Our question is which of 10 crystals of four elements has a formation energy of -3.2447 eV/atom, allowing a tolerance of 0.1000 eV/atom. We calculate the formation energy with SevenNet-0+D3(BJ) in SevenNet, one candidate after another.

We can draw on earlier calculations here, since they give the volume per atom of every candidate. The table that follows summarizes them.

| candidate | structure | volume per atom (Å³) |
|---|---|---|
| InSb3Te5Se | Pm | 30.214 |
| MgZn2Cd3O6 | C2 | 14.250 |
| Zr3HfSe6S2 | Pm | 23.596 |
| SrZrI2O2 | P4mm | 22.629 |
| Bi3SbTe4Se2 | Cm | 31.194 |
| In5BP2N4 | P3m1 | 16.575 |
| Zn2Cd2SeS3 | R3m | 22.973 |
| Ba2TaBiO6 | Fm-3m | 16.138 |
| LuTlAsCl | R3m | 27.408 |
| Sr2ZrTiO6 | Amm2 | 13.542 |

A helpful pattern comes from earlier results for crystals of four elements: when the volume per atom is larger, the formation energy is mostly higher too. We use this to decide where to look.

Our first choice is In5BP2N4. Its formation energy turns out to be 0.0280 eV/atom.

Since the result is too high, the next candidate should have a smaller volume per atom. Sr2ZrTiO6, at 13.542 Å³, gives -3.2749 eV/atom.

So this is the crystal we were looking for, with a result close enough to -3.2447 eV/atom. The search took two runs.